The aim is to find the share of Hf replaced by Ti at which the lattice parameter a of HfSe2 (Pca2_1) reaches 6.51 Å, to within 0.01 Å. This is answered with HSE06 calculations in VASP. Runs may be carried out at 0, 25, 50, 75 and 100 %, and at no other settings.

The first run, at 25 %, gives 6.58 Å. This is above the target, and a single run does not show which way to move, so a second run is made at 50 %. It gives 6.51 Å. That lies within tolerance of the target of 6.51 Å, and the search stops after two runs.